Question: at which biaxial strain in the (001) plane does the in-plane stress of Co2SiGe (P2_1) reach -1.962 GPa, within 0.300 GPa? Answered with SevenNet-0 calculations in SevenNet. Runs are limited to -1, -0.5, +0.5 and +1 %.

At +0.5 % the calculation gives 1.150 GPa. Current value: too high. It is known that more stretching needs more tensile stress. This points to -1 % as the next setting, and it gives -2.572 GPa.

Bracketed by -1 % and +0.5 %. Next run at -0.5 %, between them, gives -1.282 GPa. No available setting is within the tolerance. Between the neighbouring settings -1 % and -0.5 % the result passes -1.962 GPa, but neither value is near enough. -1 % is closer and gives -2.572 GPa. Drawing a straight line between the two results gives about -0.76 % as the crossing point.